Among 9 crystals of space group R-3m, find one with a density of 6.6 g/cm³ (tolerance 0.3 g/cm³). Calculations: r2SCAN+rVV10 in VASP 6.6.1, one candidate per run. For all candidates the mean atomic mass is known already:

```
candidate   mean atomic mass (u)
Ta3W2C5                     97.1
MgHfBi2                    155.2
Ni3Pd                       70.6
Pb4P2Te2S5                 100.5
MgHfSb2                    111.6
AgAsSe2                     85.2
AlSiTe                      60.9
AlSiSe                      44.7
AlSiS                       29.0
```

Among crystals of space group R-3m, those with a higher mean atomic mass have mostly had a higher density in earlier results. That guides which candidate to try.

1. MgHfSb2 goes first and gives a density of 7.3 g/cm³.
2. Since the value is too high, the next candidate is Pb4P2Te2S5, whose mean atomic mass is lower (100.5 u). Result: 6.6 g/cm³.

This crystal fits, so the search stops.